Target: a basal-plane phonon-limited resistivity at 300 K of 9.05 μΩ cm, within 0.40 μΩ cm. Candidates: 8 crystals that contain copper. Each is calculated in turn with r2SCAN, using the unnamed plane-wave code. Each candidate's Fermi velocity, as found in earlier calculations, is given in the table.

| candidate | mean Fermi velocity (×10⁵ m/s) |
|---|---|
| AlCuPt2 (P4/mmm) | 6.583 |
| CuPt (WC type) | 7.891 |
| Cu2Rh (CdI2 type) | 3.766 |
| CuPt3 (I4/mmm) | 2.706 |
| Cu2Pd (I4/mmm) | 9.144 |
| Al2CuRh (P4/mmm) | 7.405 |
| Cu2Ru (CdI2 type) | 4.531 |
| AlNi2Cu (P4/mmm) | 4.725 |

Since earlier results for crystals that contain copper mostly pair a higher Fermi velocity with a lower basal-plane phonon-limited resistivity at 300 K, the search is guided by the Fermi velocity. For Cu2Ru, the first candidate, the basal-plane phonon-limited resistivity at 300 K is 12.86 μΩ cm. To lower the result, the next crystal has a higher Fermi velocity: AlCuPt2, 6.583 ×10⁵ m/s, giving 12.26 μΩ cm. Since the value is too high, the next candidate has a higher Fermi velocity: CuPt, with 7.891 ×10⁵ m/s. Result: 3.54 μΩ cm. A linear estimate puts the target at a Fermi velocity of about 7.064 ×10⁵ m/s. Al2CuRh, at 7.405 ×10⁵ m/s, is the nearest remaining candidate and gives 10.63 μΩ cm. All four runs are done, and none gives the wanted crystal. By the search rule and the results, its Fermi velocity should be between 7.405 ×10⁵ m/s and 7.891 ×10⁵ m/s, but no untried candidate falls there. The closest result was 10.63 μΩ cm, for Al2CuRh.